Question: which of 9 crystals that contain silver has a shear modulus of 65.0 GPa, within 1.0 GPa? We calculate the shear modulus with PBEsol in VASP, one candidate at a time. Earlier calculations give the formation energy for each candidate, as follows.

```
candidate    structure  formation energy (eV/atom)
Ag3Sb       Cu3Au type                        0.01
Li2AgGe        Heusler                       -0.25
K2GaAgF6         Fm-3m                       -2.42
InAgHg2Te4       I-42m                       -0.18
K3AgBr4          Pm-3m                       -1.41
Co2CuAg          P-6m2                        0.35
ZnAg              R-3m                       -0.04
AlNiAg            I4mm                       -0.26
MgAgBO3       P6_3/mmc                       -1.95
```

The choice is guided by earlier results for crystals that contain silver, in which a higher formation energy mostly meant a higher shear modulus. The first run, for K2GaAgF6, gives 12.7 GPa. Since that is too low, we pick a crystal with a higher formation energy, namely Co2CuAg at 0.35 eV/atom. It gives 65.1 GPa. This is the crystal that was sought, with a value matching 65.0 GPa.